At which pressure does the density of CeRuPO (P4/nmm) reach 7.959 g/cm³, within 0.050 g/cm³? Calculations with PBEsol in GPAW are used to find out. Only the settings 0, 5, 10, 15 and 20 GPa can be computed.

Run one is made at 10 GPa and gives 8.223 g/cm³. So far the result is too high. It is known that pressure raises the density. The search therefore moves to 0 GPa, which gives 7.687 g/cm³.

A straight line through the last two runs reaches the target at about 5.1 GPa. The nearest available setting is 5 GPa, which gives 7.973 g/cm³. With the target at 7.959 g/cm³, the result falls within the tolerance. The search therefore stops.